Which biaxial strain in the (001) plane puts the minimum direct gap of LiGeBO4 (I-4) at 5.594 eV, allowing 0.007 eV either way? Runs with r2SCAN+rVV10 in VASP provide the answer. Before these calculations, the structures had already been relaxed with PBEsol. The calculations could be run only at -0.8, 0, +0.8 and +1.6 %.

A first run at 0 % returns 5.643 eV. So far the value is too high. To learn which way to move, we also run at +1.6 %. That gives 5.546 eV. Drawing a straight line through the last two results points to about +0.81 %. The closest setting we can use is +0.8 %. It gives 5.596 eV. With 5.596 eV at +0.8 %, the target of 5.594 eV is met. Three runs were needed in all.